The goal is a density of 5.42 g/cm³ for NiSi2 (fluorite), within 0.05 g/cm³, by adjusting the share of Ni replaced by Ru. The runs below were done with PBEsol in GPAW 26.7.0. Runs can be set up at 0, 50, 75 and 100 %, but not at any setting other than these.

A first run at 75 % comes out at 5.63 g/cm³. That is too high, and from one run alone it is not clear which way to go, so a second run is made at 100 %. It gives 5.83 g/cm³.

The linear estimate from the last two runs is about 49 %. The nearest setting I can use is 50 %, and it gives 5.40 g/cm³. This result is close enough to 5.42 g/cm³, and the search ends after three runs.